For LiAlO2 (R-3m), the aim is a volume per atom of 7.942 Å³ within 0.030 Å³. The biaxial strain in the (0001) plane is varied, and each setting is calculated with rigid-ion Morse in LAMMPS 22 Jul 2025. We were able to run the calculations at -2.4, -1.2, 0, +1.2 and +2.4 %, and at no other settings.

At −2.4 %, the starting point, the result is 7.674 Å³. With the value too low, the choice of the next setting follows from the fact that stretching a crystal usually gives it more volume. Accordingly, −1.2 % is tried next, and it yields 7.810 Å³. Based on a linear estimate through the last two runs, the target should lie at about 0.0 %. At 0 %, the nearest available setting, the result is 7.944 Å³. This lies within the tolerance, which completes the search.